This section follows a search for the biaxial strain in the (001) plane that brings the strain normal to the plane of Nb (bcc) to -1.619 %, with a tolerance of 0.300 %, based on PBEsol runs in the unnamed code. Runs are available at -3, -1.5, +1.5 and +3 % and at no other settings, which means the setting in question can only be one of these.

At -1.5 %, the first value obtained is 1.567 %. It is known that a crystal that is stretched in a plane usually gets thinner across it. With the current value too high, this pointed the search toward +3 %, and the run there gave -3.621 %.

A linear estimate from the last two results places the target near +1.3 %. The closest setting available is +1.5 %, where the value is -1.721 %. This satisfies the tolerance, and the search is complete.